**The maximum gap near the Fermi level across point defects in crystals that contain silicon and the search for a target value**

Among 9 point defects in crystals that contain silicon, we look for a maximum gap near the Fermi level of 1.929 eV, allowing a tolerance of 0.080 eV. The maximum gap near the Fermi level is computed with r2SCANh in the unnamed code, one candidate at a time.

Earlier calculations provide the distance to the site's neighbours for every candidate. These values are collected below.

| candidate | crystal structure | defect | mean distance to neighbours (Å) |
|---|---|---|---|
| WSi2 | P6_222 | Ge-doped, cell of 27 atoms | 2.6372 |
| BaSi2 | Pnma | 3.12% Cl | 3.1403 |
| Sr3SiO | Pnma | S-doped, cell of 40 atoms | 2.7998 |
| ZnAg2SiO4 | Pc | Hg-doped, cell of 32 atoms | 2.2161 |
| SiC | zinc blende | O-doped, cell of 54 atoms | 2.0047 |
| Si2N2O | Cmc2_1 | Mo-doped, cell of 60 atoms | 1.9349 |
| ZnCu2SiSe4 | Pmn2_1 | 25% Cd | 2.6361 |
| Si3N4 | P6_3/m | 4.17% Nb | 1.9727 |
| SiO2 | I-42d | 6.25% Li | 1.8266 |

In point defects in crystals that contain silicon, as earlier results show, those with a larger distance to the site's neighbours mostly have a smaller maximum gap near the Fermi level. The search is directed accordingly. A first calculation for Si3N4 with 4.17% Nb yields 2.056 eV. The result lies above the target. Moving to a larger distance to the site's neighbours, we calculate O-doped SiC (distance to the site's neighbours 2.0047 Å) and find 1.973 eV. This crystal is therefore the one that was sought, and the search ends after two runs.